It is asked at which strain along [110] under uniaxial stress the volume per atom of Co2NiSi6 (I4/mmm) reaches 12.88 Å³, within 0.01 Å³. The question is answered by calculations with PBE in the unnamed code. The settings open to calculation are restricted to -2, -1, 0, +1 and +2 %.

A value of 12.94 Å³ results from the first run, at 0 %. The value obtained so far is too high. Since stretching a crystal usually gives it more volume, the next run is made at -2 %, which gives 12.87 Å³. The deviation from the target of 12.88 Å³ is within the tolerance, so the search stops here, after two runs in all. The setting at which exactly 12.88 Å³ would be reached is estimated by interpolation between the runs as about -1.71 %.